Matching the strain normal to the plane of Ca3PbF8 (Cmmm) to a target by changing the biaxial strain in the (001) plane

We search for the biaxial strain in the (001) plane that brings the strain normal to the plane of Ca3PbF8 (Cmmm) to 3.0 % ± 0.3 %. All runs use PBEsol in SIESTA. The choice of setting is limited to -3, -1.5, +1.5 and +3 %.

The first run, at +1.5 %, gives -1.5 %. So far the value is too low. We know that a crystal that is stretched in a plane usually gets thinner across it. The search therefore moves to -3 % and obtains 3.1 %. That is close enough to 3.0 %. No further runs are needed. By interpolation, a value of exactly 3.0 % corresponds to about -2.90 %.